# Matching a prescribed longitudinal speed of sound within a set of crystals that contain platinum

Which of 14 crystals that contain platinum has a longitudinal speed of sound of 5.04 km/s, within 0.05 km/s? We calculate longitudinal speed of sound for one candidate at a time, at the PET-OMat-S level with UPET 0.3.1.

For every candidate, mean atomic mass is known in advance:

| candidate | mean atomic mass (u) |
|---|---|
| Zr2TiPtSi4 (Pm) | 67.2 |
| Ni3Pt5Si6Ge2 (Pm) | 91.6 |
| V2NiPtSi2 (R3m) | 68.6 |
| PtRh7 (Fmm2) | 114.4 |
| Fe2Co3Pt (P-3m1) | 80.6 |
| Al5Ni4Pt (P4/mmm) | 56.5 |
| Fe3CoPt3 (Cm) | 116.0 |
| CoNi6Pt (P4/mmm) | 75.8 |
| CoNiPd2Pt2 (P2_1/m) | 120.1 |
| Al8Pt3Ru5 (Pm-3m) | 81.7 |
| Fe4Co2NiPt (C2/m) | 74.4 |
| FePtB2 (Pmc2_1) | 68.1 |
| FeCoNiPt (P4/mmm) | 92.1 |
| PdPtSi2 (Pmc2_1) | 89.4 |

Within crystals that contain platinum, previous results link a higher mean atomic mass mostly to a lower longitudinal speed of sound. The next candidate is chosen with this in mind.

Starting with Al5Ni4Pt yields 5.73 km/s. Next is Al8Pt3Ru5, whose mean atomic mass of 81.7 u is higher. Its result is 5.96 km/s. For Al8Pt3Ru5, the value departs from the target despite the guidance from mean atomic mass. Other factors evidently matter, and the search goes on. A higher mean atomic mass is needed, and Fe3CoPt3 (116.0 u) is calculated next, returning 4.05 km/s. A straight line through the last two results puts the target at a mean atomic mass of about 98.2 u. Closest among those left is FeCoNiPt (92.1 u), which gives 5.02 km/s. With this, the crystal sought is found after four runs.